The Poisson's ratio of CdS (zinc blende) is to be brought to 0.359, within 0.001, by a suitable choice of share of Cd replaced by Mg. The calculations use PBEsol in VASP. For this question the available settings are 0, 25, 50, 75 and 100 %. No other values can be computed.

The result of the first run, at 25 %, is 0.368. The value is above the target, and a single run does not show which way to go. A second run at 0 % gives 0.372.

The last two results, joined by a straight line, reach the target at about 81 %. A run at 75 %, the nearest setting, gives 0.361. Following a straight line through the last two runs, the target lies near 89 %. The next run uses 100 %, the nearest setting, and gives 0.359. This meets the target of 0.359 within the tolerance, and no further runs are needed.